A wanted band gap within a set of crystals of three elements

The task is to find, among 8 crystals of three elements, one whose band gap is 4.691 eV to within 0.200 eV. Each candidate is calculated in turn with PBEsol in GPAW.

Before starting, it helps to look at what is already known. The formation energy of each candidate has been calculated before and is given below.

| candidate | formation energy (eV/atom) |
|---|---|
| NiRuGe2 (Pmc2_1) | −0.3457 |
| Ta3NbC2 (C2/m) | −0.6346 |
| Fe3NiB2 (Fmm2) | −0.3266 |
| HfSiO4 (P2_1/m) | −3.0105 |
| Rb4TiSe4 (P-43m) | −1.1644 |
| ZnIn2Se4 (spinel) | −0.5307 |
| LuTaO4 (P2/c) | −3.2697 |
| VTeF2 (P4/mmm) | −1.7358 |

Among crystals of three elements, a higher formation energy has mostly gone with a smaller band gap in earlier results. This tells us where to look first.

The search starts at ZnIn2Se4, and the band gap we obtain is 0.191 eV. We fell short, so next comes HfSiO4, whose formation energy of −3.0105 eV/atom is lower. Its result is 4.622 eV. So this crystal fits the target within the tolerance, and we stop here.